Setting the biaxial strain in the (100) plane to obtain a given minimum direct gap for WO2F2 (Pmc2_1)

The aim is to find the biaxial strain in the (100) plane that brings the minimum direct gap of WO2F2 (Pmc2_1) to 2.873 eV within 0.030 eV. We calculate this with rev-vdW-DF2 in VASP. We compute this quantity only at -2, -1, 0, +1 and +2 %.

We start at +2 % and obtain 3.285 eV. Because the first run sits at an extreme setting and its value exceeds the target, every remaining candidate lies on one side. The next run uses +1 % and yields 3.143 eV. Drawing a straight line through the two latest results places the target at about -0.9 %. At the nearest setting, -1 %, we find 2.890 eV. The result meets the tolerance, and no further runs are needed.